Using PBE in ABINIT 10.8.3, we look for the thickness of a film with (001) faces at which MgO (rock salt) reaches a band gap of 3.605 eV, allowing 0.010 eV either way. Runs can only be done at the following settings: 4.3, 6.4, 8.5 and 10.6 Å.

Starting at 4.3 Å, we get 3.332 eV.

With the first run at one end of the range and its value too low, the remaining choices all lie on one side. Running 8.5 Å gives 3.559 eV.

Right direction, but still short of the target. We continue to 10.6 Å and get 3.611 eV.

This is close enough to the target of 3.605 eV, which ends the search after three runs.